### Band gap of WMo3Se8 (Pmm2) as a function of biaxial strain in the (010) plane

At what biaxial strain in the (010) plane does the band gap of WMo3Se8 (Pmm2) come to 1.89 eV, within 0.01 eV? Calculations with PBE0 in VASP answer this. The calculations use structures relaxed earlier with PBE+D3(BJ). The computed data cover only the settings -1.5, -0.75, 0, +0.75 and +1.5 %.

At 0 % the result is 1.95 eV. The result exceeds the target, and a single run fixes no direction, so a trial at -1.5 % is made, giving 2.00 eV. By a straight line through the two latest runs, the target lies at about +1.80 %, so +1.5 % is next, giving 1.89 eV. As this lies within the tolerance, no further runs are needed. The search took three runs.